Finding the biaxial strain in the (0001) plane at which ZrHf2Te3Se3 (P3m1) reaches a chosen strain normal to the plane

At what biaxial strain in the (0001) plane does the strain normal to the plane of ZrHf2Te3Se3 (P3m1) come to 0.20 %, within 0.04 %? Calculations with PBE+D3(BJ) in VASP will settle this. The calculations are limited to a fixed set of settings, namely -1, -0.5, +0.5 and +1 %, and no values in between are available.

The first run, at +1 %, gives -0.43 %. The value so far is too low. Since a crystal that is stretched in a plane usually gets thinner across it, the next setting should lie on the side this indicates, and so we take -0.5 %, which gives 0.20 %. That settles it. At -0.5 %, the result of 0.20 % lies within the tolerance, after two runs.